The formation energy of crystals of space group P4/mmm that contain platinum: locating a target value

Which of the 9 crystals of space group P4/mmm that contain platinum has a formation energy of −0.22 eV/atom? A result within 0.02 eV/atom is accepted, and the formation energy is obtained for each candidate separately from SevenNet-l3i5 calculations in SevenNet 0.13.0.

The volume per atom of each candidate is known from earlier calculations and is listed in the table below.

```
candidate	volume per atom (Å³)
Ti2PtRh	15.6
Fe6CoPt	12.1
NiPt	13.4
Hf2CuPt	17.8
Zr2CuPt	18.2
FePd6Pt	15.0
Mn2ZnPt	14.4
Ti2CuPt	15.2
Fe2CoPt	12.5
```

Among crystals of space group P4/mmm that contain platinum, a larger volume per atom has mostly been found to go with a lower formation energy. The choice of candidates is guided accordingly.

The first candidate chosen is Fe2CoPt. Its formation energy is calculated as −0.19 eV/atom.

This is too high, so a crystal with a larger volume per atom is taken next: NiPt, whose volume per atom is 13.4 Å³. It gives −0.11 eV/atom.

The rule of thumb is not followed by NiPt, whose result lies further from the target. Factors other than the volume per atom must therefore play a part, and the search is continued. A value above the target calls for a crystal with a larger volume per atom. The choice falls on Mn2ZnPt (14.4 Å³), which yields −0.22 eV/atom.

This crystal is therefore the one sought, and the search is ended.